Screening crystals that contain magnesium for a target elastic constant C11

Among 11 crystals that contain magnesium, one with an elastic constant C11 of 164.0 GPa within 4.0 GPa is sought. PBE calculations in GPAW, one candidate at a time. From previous calculations, the candidates have the following formation energies:

| candidate | structure | formation energy (eV/atom) |
|---|---|---|
| LiMg2Ga | Heusler | −0.172 |
| Y2MgSe4 | spinel | −1.727 |
| LiMgCd | half-Heusler | 0.070 |
| MgAu | CsCl type | −0.622 |
| MgAg | CsCl type | −0.254 |
| MgS | zinc blende | −1.436 |
| SrMg2Bi2 | P-3m1 | −0.603 |
| MgSiO3 | R3c | −2.541 |
| Mg2PbO4 | spinel | −1.919 |
| MgHg2Te3 | I-4m2 | −0.415 |
| MgCd2Te3 | I-4m2 | −0.598 |

Earlier results for crystals that contain magnesium show that a higher formation energy mostly goes with a lower elastic constant C11. This guides the choice of candidates.

MgCd2Te3 first. Its elastic constant C11 comes out as 57.2 GPa. Since the target is undershot, the next candidate is Y2MgSe4, whose formation energy is lower at −1.727 eV/atom, and it returns 69.8 GPa. Since the result falls short, the next pick has a lower formation energy: MgSiO3 at −2.541 eV/atom, yielding 441.4 GPa. A straight line through the last two results puts the target at a formation energy of about −1.933 eV/atom. Nearest among those left is Mg2PbO4 (−1.919 eV/atom), giving 161.5 GPa. Match found after four runs: this crystal meets 164.0 GPa within tolerance.